Among 15 films that contain nickel, I searched for a maximum atomic spin moment of 3.58 μB within 0.10 μB, running PBE in Quantum ESPRESSO 7.5 for one candidate at a time. Each candidate already has a calculated density of states near the Fermi level from earlier work. These are the values:

```
candidate,crystal structure,film,DOS within 0.2 eV of the Fermi level (states/eV per atom)
Fe2NiO3(001),I4/mmm,13.0 Å,0.70
MnNi(110),P4/mmm,8.3 Å,0.58
Fe3Co2Ni(100),Cmmm,3.9 Å,0.86
NiAg(11-20),WC type,9.6 Å,1.16
NiMoSi(110),half-Heusler,7.9 Å,1.06
Fe2Ni(001),I4/mmm,11.1 Å,0.93
FeNiCuO3(001),–,"13 Å, Cu at the surface",0.48
Ni2CuIr(110),Pmmm,8.5 Å,1.46
Co3Ni2Si5(110),–,"10 Å, Ni at the surface",0.67
Fe5Ni(100),Cmmm,8.1 Å,0.88
FeNi2(100),I4/mmm,5.0 Å,1.38
CoNiF4(010),Cmmm,10.0 Å,0.60
MnFeNiPd(100),Ama2,8.6 Å,0.78
FeNi3(111),Cu3Au type,10.2 Å,0.83
Ni2AuIr(110),Pmmm,8.7 Å,1.45
```

Earlier results for films that contain nickel show that those with a higher density of states near the Fermi level mostly have a smaller maximum atomic spin moment. That guides the choice here.

Starting with NiAg(11-20), the maximum atomic spin moment comes out as 0.51 μB. Too low. Moving to a lower density of states near the Fermi level, I ran FeNiCuO3(001) (density of states near the Fermi level 0.48 states/eV per atom) and got 3.56 μB. This crystal meets the target within the tolerance. Total: two runs.